This section describes a search among 16 films that contain germanium for a work function of 4.35 eV, within a tolerance of 0.04 eV. Each candidate was calculated in turn with PBEsol as implemented in VASP. From earlier calculations, the mean nearest-neighbour distance of each candidate is known. We list these values here.

| candidate | crystal structure | film | mean nearest-neighbour distance (Å) |
|---|---|---|---|
| BaIn2SiGe(100) | I4mm | 4.6 Å | 2.82 |
| MnCo2Ge(110) | Heusler | 8.0 Å | 2.39 |
| Pd5PtGe3(010) | Amm2 | 11.5 Å | 2.47 |
| Ti2SiGe(010) | C2/m | 7.3 Å | 2.61 |
| LaNi2Ge2(100) | I4/mmm | 8.3 Å | 2.45 |
| NiRuSiGe(010) | Pmn2_1 | 16.5 Å | 2.35 |
| Pd2Ge(10-10) | P-62m | 5.8 Å | 2.48 |
| NiPtSiGe(100) | Pmn2_1 | 3.6 Å | 2.36 |
| Si4GeC(010) | Cm | 5.4 Å | 2.04 |
| IrGe(001) | – | 9 Å, Ge at the surface | 2.46 |
| Ni2SiGe(100) | P2_1 | 4.6 Å | 2.33 |
| Si2GeSn(010) | Cm | 10.3 Å | 2.53 |
| GeSn2As3(110) | – | 12 Å, Ge at the surface | 2.69 |
| LiHf3Ge2(101) | – | 8 Å, Li at the surface | 2.69 |
| GeC(001) | rock salt | 8.7 Å | 2.12 |
| GeBiTe2(110) | P2/m | 12.3 Å | 2.87 |

For films that contain germanium, earlier results indicate that the work function is mostly smaller where the mean nearest-neighbour distance is larger. The choice of candidates follows this trend.

Starting with MnCo2Ge(110), we obtain a work function of 4.76 eV. Since the result is too high, we moved to a larger mean nearest-neighbour distance and calculated Ti2SiGe(010) (2.61 Å), obtaining 4.05 eV. From the last two results, a straight line suggests a mean nearest-neighbour distance of about 2.52 Å. The nearest candidate still available is Si2GeSn(010), with 2.53 Å, and its result is 4.35 eV. The search is complete: this is the crystal being looked for.